Which of 12 crystals of space group Amm2 has a Debye temperature of 426.28 K, within 10.00 K? To answer this, the Debye temperature was calculated for one candidate at a time with MACE-MPA-0 in MACE. Earlier calculations provide the volume per atom of each candidate, as given in the table below.

| candidate | volume per atom (Å³) |
|---|---|
| Sc3ZrHf2FeTe2 | 21.43 |
| Co3PtSi4 | 12.00 |
| TiWMoSi3 | 14.20 |
| CaZn2CdO4 | 15.44 |
| BaSrZr2O6 | 15.13 |
| Y2Mn2AlSb | 21.46 |
| BaZrSi2 | 26.21 |
| NbWSi2Ge2 | 14.88 |
| Ga3Au | 18.85 |
| ZrTi3N4O2 | 15.35 |
| Co2Cu3AgSn2 | 14.59 |
| Ga12CoIr3 | 17.42 |

Among crystals of space group Amm2, a larger volume per atom has mostly gone with a lower Debye temperature in earlier results, and the choice of candidates follows this trend. First in line is Sc3ZrHf2FeTe2, yielding 264.05 K. Since the value falls short, a candidate with a smaller volume per atom comes next. That is ZrTi3N4O2 (15.35 Å³), which gives 425.50 K. With 425.50 K, ZrTi3N4O2 meets the target after two runs.